Sought is the strain along [100] under uniaxial stress at which Sc3Ta3Al2N2 (Amm2) has a volume per atom of 15.98 Å³, within 0.02 Å³. Calculations with MACE-MPA-0 in MACE 0.3.16 are used. Runs are restricted to 0, +1, +2 and +3 %, and no other settings can be used.

Starting at 0 %, the result is 15.81 Å³. It is known that stretching a crystal usually gives it more volume. With the current value too low, +2 % was therefore chosen next, and 15.95 Å³ was obtained.

Since the target has not yet been reached in this direction, +3 % is taken next, with the result 16.03 Å³. The target of 15.98 Å³ is bracketed by the adjacent settings +2 % and +3 %, neither of which is close enough. The best available result is therefore 15.95 Å³, from +2 %. A straight line between the two results reaches 15.98 Å³ at approximately +2.4 %.